For HfSnO4 (Cmmm), the mean nearest-neighbour distance is to be brought to 2.086 Å, within 0.001 Å, by varying the biaxial strain in the (001) plane. Calculations with PBEsol in SIESTA supply the values. Calculations are available only at 0, +0.8, +1.6 and +2.4 %.

The first run, at 0 %, gives 2.080 Å.
The value so far is too low. Since stretching a crystal usually moves its atoms apart, the next setting is +0.8 %. It gives 2.086 Å.
This is within the tolerance, and the search ends.